The question is which biaxial strain in the (0001) plane gives Mg2AsI (R3m) a maximum zone-centre phonon frequency without LO shift of 334.81 cm⁻¹, with a tolerance of 0.90 cm⁻¹. PET-OMAD-S calculations in UPET settle it. The available settings are -3, -1.5, 0, +1.5 and +3 %. No other setting can be run.

First, 0 %: the run gives 341.33 cm⁻¹. Since the result is too high and a single run says nothing about direction, +1.5 % is tried next. The result is 337.35 cm⁻¹. A linear estimate puts the target at roughly +2.5 %, so the next run is at +3 %, the closest setting. It gives 335.01 cm⁻¹. Since the result is within the tolerance, the search ends.